Crystals that contain molybdenum screened for density

The task is to find, among 14 crystals that contain molybdenum, one with a density of 6.93 g/cm³, within 0.10 g/cm³. Candidates are calculated one by one with rVV10 in the unnamed code.

The table lists the mean atomic mass of each candidate, which is already known:

| candidate | structure | mean atomic mass (u) |
|---|---|---|
| VMo3Te8 | Pm | 113 |
| WMo2Te2Se2S2 | P3m1 | 95 |
| Mo4Te3Se3S2 | P3m1 | 89 |
| TaNbMo2S8 | Pm | 60 |
| W2MoS6 | Cm | 73 |
| Mo2TeSeS2 | P3m1 | 77 |
| W3MoSe8 | P-6m2 | 107 |
| TaMo3S8 | Imm2 | 60 |
| MoS3 | Cmcm | 48 |
| Mo4Te5S3 | Cm | 93 |
| WMo3S12 | Pm | 54 |
| Mo3SnTe8 | Pm | 119 |
| WMoS4 | P-3m1 | 68 |
| NbMoSe4 | P-6m2 | 84 |

For crystals that contain molybdenum, mean atomic mass and density mostly rise together in earlier results. A higher mean atomic mass thus points to a higher density. This rule is limited to crystals that contain molybdenum. The search begins with MoS3. The result is 3.54 g/cm³. Since the result is too low, the next choice is W3MoSe8, with a higher mean atomic mass of 107 u. The calculation gives 8.29 g/cm³. A linear estimate from the last two results points to a mean atomic mass of about 90 u. The closest candidate left is Mo4Te3Se3S2, with 89 u. Its result is 6.60 g/cm³. A straight line through the last two results puts the target at a mean atomic mass of about 93 u. Of the remaining candidates, Mo4Te5S3 comes nearest, at 93 u. It gives 6.50 g/cm³. Mo4Te5S3 does not follow the rule of thumb. Its result lies further from the target. The mean atomic mass is clearly not the only factor, and the search goes on. Since the result is too low, the next choice is WMo2Te2Se2S2, with a higher mean atomic mass of 95 u. The calculation gives 6.99 g/cm³. This crystal is the one we were looking for. The search ends after five runs.